I have 9 crystals that contain rubidium to choose from and want one with a band gap of 2.59 eV, within 0.08 eV. The band gap is calculated with PBEsol in CP2K, candidate by candidate. Before these calculations, I relaxed the crystal structures with r2SCAN. I do not need to calculate the mean atomic mass. It is known for all candidates and listed here.

| candidate | structure | mean atomic mass (u) |
|---|---|---|
| Rb3W2Cl9 | P6_3/mmc | 67.37 |
| RbAuH2S2 | Pm | 58.10 |
| Rb3K3Bi2 | P-6m2 | 98.96 |
| Rb4SiO4 | P-1 | 48.22 |
| Rb2Au2I5Cl | Cm | 123.48 |
| Rb2PdF6 | Fm-3m | 43.48 |
| RbAuI3 | C2/m | 132.63 |
| Rb2Pd3Se4 | Fddd | 89.56 |
| RbMgF3 | cubic perovskite | 33.35 |

Within crystals that contain rubidium, the earlier data show that a higher mean atomic mass usually means a smaller band gap. This guides which crystal I look at next. I start with Rb3K3Bi2, whose band gap comes out as 0.00 eV. That is too low, so I turn to a crystal with a lower mean atomic mass: Rb4SiO4, whose mean atomic mass is 48.22 u. It gives 2.58 eV. This candidate is the one I wanted, found after two runs.